We look among 12 crystals of space group P4/mmm for one with an entropy at 298 K of 46.38 J/(K·mol of atoms), within 0.80 J/(K·mol of atoms). The candidates are calculated one after the other with PBEsol, using VASP.

Earlier calculations give the volume per atom for every candidate, as set out in the following table.

| candidate | volume per atom (Å³) |
|---|---|
| K2PdBr4 | 33.130 |
| TaNbW2 | 16.497 |
| AlCuPt2 | 13.610 |
| NbRhIr2 | 14.484 |
| ZrAl | 18.790 |
| LuTiH4 | 8.467 |
| CaCdF4 | 13.223 |
| Ti2CN | 9.582 |
| CuRu | 12.583 |
| TaCo2Ir | 12.692 |
| TiVC2 | 9.283 |
| TiRu2Si | 13.083 |

For crystals of space group P4/mmm, previous results indicate that the entropy at 298 K is mostly higher where the volume per atom is larger. The search makes use of this when choosing the next crystal.

Starting with CuRu, we obtain an entropy at 298 K of 33.26 J/(K·mol of atoms). Since the value falls short of the target, the next candidate should have a larger volume per atom. This is ZrAl, at 18.790 Å³, which yields 29.32 J/(K·mol of atoms). Contrary to the rule of thumb, ZrAl takes us further from the target. Clearly volume per atom is not the only factor, and we continue. Since the value falls short of the target, the next candidate should have a larger volume per atom. This is K2PdBr4, at 33.130 Å³, which yields 46.38 J/(K·mol of atoms). This crystal meets the requirement, and the search is complete.